Task: find the biaxial strain in the (001) plane at which the strain normal to the plane of AlIn3As2P2 (Cm) reaches 0.867 %, within 0.200 %. Calculations with PBEsol in VASP answer this. The available settings are -2, -1, +1 and +2 %, and nothing in between can be run.

A first calculation at +2 % returns −1.804 %. Current value: too low. It is known that a crystal that is stretched in a plane usually gets thinner across it. Accordingly, +1 % comes next and gives −0.906 %. The last two results, joined by a straight line, point to about −1.0 %. At −1 %, the closest setting, the value is 0.916 %. Here the search ends, since the result is within the tolerance.

For reference, the runs in the order they were carried out:

\begin{tabular}{lr}
\hline
strain (\%) & normal strain (\%) \\
\hline
2 & -1.804 \\
1 & -0.906 \\
-1 & 0.916 \\
\hline
\end{tabular}